Among 13 crystals with the zinc-blende structure, one with a minimum direct gap of 3.809 eV, within 0.300 eV, is sought. Each candidate gets a separate G0W0@LDA calculation in ABINIT. Structures come from a prior relaxation with PBE.

For guidance, the mean atomic mass of each candidate is given here.

```
candidate,mean atomic mass (u)
ScN,29.5
AlP,29.0
ZnTe,96.5
BN,12.4
MgTe,76.0
SiC,20.0
AlN,20.5
BeS,20.5
ZnO,40.7
CdSe,95.7
SiGe,50.4
LiCl,21.2
CdS,72.2
```

Within crystals with the zinc-blende structure, earlier results indicate that the minimum direct gap is mostly smaller where the mean atomic mass is higher. This guides which candidate comes next.

1. The first candidate is ZnO, with a minimum direct gap of 1.985 eV.
2. Since the result lies below the target, LiCl comes next, with a lower mean atomic mass of 21.2 u. Its value is 8.821 eV.
3. A linear estimate gives a mean atomic mass of about 35.5 u for the target. Among those left, ScN with 29.5 u is closest, and its value is 3.581 eV.

This crystal is the one sought, and the search ends.